Target: a density of states near the Fermi level of 2.10 states/eV per atom for CsO2 (I4/mmm), with a tolerance of 0.01 states/eV per atom. The setting to vary is the pressure, and the calculations use rSCAN in Quantum ESPRESSO 7.5. Structural relaxation was done beforehand, with r2SCAN. The settings available for the runs are 0, 2, 4 and 6 GPa, and no others.

Run one is at 0 GPa. It gives 2.29 states/eV per atom. The value from the first run, made at the extreme setting, is too high. With only one direction left, we take 4 GPa next. The result is 2.10 states/eV per atom. This is within the tolerance, so the search ends here.